# Selecting a crystal from films that contain indium by its surface energy

Which of 10 films that contain indium has a surface energy of 0.391 J/m², to within 0.040 J/m²? To answer this, the surface energy is calculated candidate by candidate with PBE, using Quantum ESPRESSO 7.5.

The following table lists the mean nearest-neighbour distance of each candidate, as known from earlier calculations.

```
candidate          crystal structure    film  mean nearest-neighbour distance (Å)
Al3GaIn2N6(10-10)               P31m   9.9 Å                                 1.92
In3AsPN(11-20)                  P3m1   6.1 Å                                 2.37
AlIn2AsP2(11-20)                P3m1   4.2 Å                                 2.44
ZrInCN(110)                   P4/mmm   7.0 Å                                 2.24
In5As2P3(11-20)                  R3m   8.6 Å                                 2.59
Sc4InN5(001)                    I4/m   9.1 Å                                 2.21
Al2GaInN4(11-20)                P3m1   6.5 Å                                 1.88
ScInO3(0001)                     R-3   4.8 Å                                 2.03
AlGaIn2N4(11-20)                P3m1   6.7 Å                                 1.96
InAs(10-10)                 wurtzite  15.1 Å                                 2.65
```

For films that contain indium, earlier results indicate that a larger mean nearest-neighbour distance mostly comes with a lower surface energy, so the next candidate is picked accordingly.

The search starts with In3AsPN(11-20), whose surface energy is calculated to be 0.450 J/m².

The result is above the target, so we continue with AlIn2AsP2(11-20), a candidate with a larger mean nearest-neighbour distance (2.44 Å), and obtain 0.492 J/m².

The calculation for AlIn2AsP2(11-20) does not follow the rule of thumb and leaves the value further from the target. The mean nearest-neighbour distance is therefore not the sole factor, and the search continues. To bring the value down toward the target, a crystal with a larger mean nearest-neighbour distance is chosen next: In5As2P3(11-20), at 2.59 Å, which gives 0.501 J/m².

For In5As2P3(11-20) the result departs from the target instead of approaching it, so the mean nearest-neighbour distance cannot be all that matters. The search goes on from here. To bring the value down toward the target, a crystal with a larger mean nearest-neighbour distance is chosen next: InAs(10-10), at 2.65 Å, which gives 0.383 J/m².

With this value inside the tolerance, the crystal sought has been found, and the search ends after four runs.